The target is an ionisation energy of 5.207 eV for MoS2 (P6_3/mmc), with a tolerance of 0.030 eV. The setting varied is number of layers. Each run is a PBE+D3(BJ) calculation in VASP 6.6.1. The settings that can be computed are 1, 2, 3 and 5 layers.

The first calculation is done at 2 layers. It gives 5.410 eV.
The result is too high. With only one point, the direction is unknown. A second run at 5 layers gives 5.222 eV.
The search ends here, after two runs. The result is within the tolerance.